A target mean nearest-neighbour distance among crystals of space group R3m that contain phosphorus

Calculations with PBEsol in VASP 6.6.1 are made, candidate by candidate, to find which of 8 crystals of space group R3m that contain phosphorus reaches a mean nearest-neighbour distance of 2.4396 Å within 0.0200 Å. The table below lists the known mean atomic mass of each candidate.

```
candidate   mean atomic mass (u)
Al2Ga2Sb3P                  73.7
Li4GaAu2P                   65.3
TiCdAsP                     66.5
In8Sb3As4P                 100.9
Fe3PO7                      28.2
ScB4P5                      24.3
AlIn3As2P2                  72.9
InCdPS                      72.6
```

Among crystals of space group R3m that contain phosphorus, a higher mean atomic mass has mostly gone with a larger mean nearest-neighbour distance in earlier results. The choice of candidate is guided by this. A value of 2.6504 Å is calculated for the first candidate, In8Sb3As4P. With the result too high, Al2Ga2Sb3P is calculated next, as its mean atomic mass of 73.7 u is lower. The value obtained is 2.5457 Å. A lower mean atomic mass is sought because the last value is too high. The candidate TiCdAsP (66.5 u) is taken and gives 2.3899 Å. As the last value lies below the target, InCdPS, with a higher mean atomic mass of 72.6 u, follows. It yields 2.5225 Å. No crystal was found. The mean atomic mass sought was narrowed to the range from 66.5 u to 72.6 u by the results and the guiding rule, and no untried candidate falls within it. The closest value, 2.3899 Å, was recorded for TiCdAsP.